Picking one of the crystals that contain sodium by its formation energy

Which of 11 crystals that contain sodium has a formation energy of -2.2289 eV/atom, within 0.1000 eV/atom? The formation energy is computed one candidate at a time with SevenNet-l3i5 in SevenNet. The volume per atom of every candidate is already known from previous calculations:

```
candidate             volume per atom (Å³)
KNaF2 (R-3m)                        16.239
NaTl (Fd-3m)                        28.329
NaCuO2 (P4/mmm)                     11.618
NaHF2 (R-3m)                        12.360
Na2HCl (R-3m)                       19.440
NaAgO (half-Heusler)                15.481
Na2BeO2 (I4/mmm)                    13.148
NaMgF3 (Cmcm)                       11.444
KNaMgF4 (I4mm)                      14.371
BaNaZrTaO6 (F-43m)                  14.082
NaClO3 (P2_13)                      14.941
```

Going by past results for crystals that contain sodium, those with a larger volume per atom mostly show a higher formation energy, and the candidate is chosen accordingly.

1. NaClO3 goes first and gives a formation energy of -0.6800 eV/atom.
2. Too high. A smaller volume per atom should help, so NaMgF3 (11.444 Å³) comes next and yields -3.2484 eV/atom.
3. A linear estimate from the last two points gives a volume per atom of about 12.832 Å³. Na2BeO2 (13.148 Å³) is nearest and gives -1.7985 eV/atom.
4. A straight line through the last two results puts the target at a volume per atom of about 12.642 Å³. Closest among those left is NaHF2 (12.360 Å³), which gives -2.2845 eV/atom.

It matches -2.2289 eV/atom, which ends the search after four runs.